The task: find, among 12 sheets that contain phosphorus, a crystal whose minimum direct gap is 4.158 eV within 0.100 eV. We run PBE+D3(BJ) in VASP, one candidate at a time.

Here is the mean nearest-neighbour distance of each candidate, as found in earlier calculations.

```
candidate           form  mean nearest-neighbour distance (Å)
SbPO4           2 layers                                1.628
ZrPI            2 layers                                2.699
ZnPS3           2 layers                                2.137
PtPBr           2 layers                                2.479
Zn2GeP2Cl2      2 layers                                2.288
Al2PCl      single layer                                2.251
GaSb2AsP2   single layer                                2.476
Cd2SbPS6    single layer                                2.303
AsPO4           3 layers                                1.594
AgBiP2Se6   single layer                                2.337
TiPI        single layer                                2.566
Pd3P2S8         3 layers                                2.111
```

In earlier results for sheets that contain phosphorus, the minimum direct gap was mostly smaller where the mean nearest-neighbour distance was larger. This tells us which candidate to try next.

The first calculation, for ZnPS3, gives a minimum direct gap of 2.476 eV.

Since that is too low, we choose SbPO4, with a smaller mean nearest-neighbour distance of 1.628 Å, and obtain 4.162 eV.

That is close enough to 4.158 eV. This crystal is the answer, and the search took two runs.